Dependence of the density of WS2 (R3m) on the biaxial strain in the (0001) plane

This section determines the biaxial strain in the (0001) plane that brings the density of WS2 (R3m) to 8.410 g/cm³, to within 0.020 g/cm³, using GFN1-xTB as implemented in tblite 0.8.0. Calculations are available only at the settings -2.25, -1.5, -0.75 and 0 %.

The initial run is made at 0 % and gives 8.098 g/cm³.
The value so far is too low. Since stretching a crystal usually lowers its density, the next run used -1.5 %, which gave 8.295 g/cm³.
The last two results, joined by a straight line, point to about -2.38 %. Since the nearest available setting is -2.25 %, the next run is made there. It gives 8.399 g/cm³.
With 8.399 g/cm³ at -2.25 %, the target of 8.410 g/cm³ is reached, and the search is complete after three runs.